Locating a specified surface energy among films with (110) faces that contain sulfur

This memo records a search among 12 films with (110) faces that contain sulfur for a surface energy of 0.534 J/m² within 0.010 J/m², calculating one candidate at a time with PBEsol in GPAW 26.7.0. For each candidate, mean nearest-neighbour distance is already available from earlier calculations:

```
candidate,crystal structure,film,mean nearest-neighbour distance (Å)
SnS2(110),I-42d,13.6 Å,2.370
SiS2(110),I-42d,11.4 Å,2.097
Cu4SO(110),P-43m,6.4 Å,1.935
InAgS2(110),I-42d,4.1 Å,2.411
AgGaS2(110),I-42d,10.0 Å,2.318
GaCuS2(110),I-42d,7.5 Å,2.238
Pb2SeS(110),P4/mmm,12.0 Å,2.774
AlCuS2(110),I-42d,5.6 Å,2.224
ScS(110),rock salt,9.1 Å,2.510
ZnS(110),zinc blende,9.5 Å,2.278
Ga2GeS(110),I-42d,4.0 Å,2.382
GeS2(110),I-42d,11.8 Å,2.188
```

Earlier results for films with (110) faces that contain sulfur show that a larger mean nearest-neighbour distance mostly goes with a lower surface energy. This guides the choice among films with (110) faces that contain sulfur. The first candidate is GeS2(110), with a surface energy of 0.604 J/m². The last value is too high. Moving to a larger mean nearest-neighbour distance, the next candidate is GaCuS2(110), with 2.238 Å. It gives 0.548 J/m². Since the value exceeds the target, AgGaS2(110) is chosen next for its larger mean nearest-neighbour distance of 2.318 Å. Result: 0.433 J/m². The last value is too low. Moving to a smaller mean nearest-neighbour distance, the next candidate is ZnS(110), with 2.278 Å. It gives 0.539 J/m². This crystal meets the target of 0.534 J/m² within tolerance. The search ends after four runs.